To find the biaxial strain in the (001) plane at which Co4NiSi10 (Immm) attains a density of 4.93 g/cm³, within 0.01 g/cm³, we performed a series of MACE-MPA-0 calculations with MACE. Since runs are possible only at -1.6, -0.8, 0, +0.8 and +1.6 %, the answer is restricted to these values.

The search started from 0 %, which gives a value of 4.89 g/cm³.

It is known that stretching a crystal usually lowers its density. As the current result was too low, this pointed to -0.8 % as the next setting, and the run there gave 4.93 g/cm³. This value lies within the tolerance, so the search was complete after two runs.